# Thickness of a hydrogen-capped film with (110) faces as a control on the ionisation energy of Si (diamond)

I sought the thickness of a hydrogen-capped film with (110) faces at which the ionisation energy of Si (diamond) comes to 5.13 eV with a tolerance of 0.02 eV, running PBE calculations in GPAW 26.7.0 at several settings. Calculations are available only at the following settings: 3.9, 7.7, 11.6 and 15.5 Å.

At 15.5 Å, the starting point, the result is 4.66 eV.
I began at one end of the range of settings, and the result there was too low. All remaining candidates lie on the opposite side, so the second run uses 7.7 Å. It gives 4.78 eV.
Since the last change brought the value closer but not close enough, I went further, to 3.9 Å, where the result is 5.14 eV.
This lies within the tolerance of the target, so I end the search here, after three runs.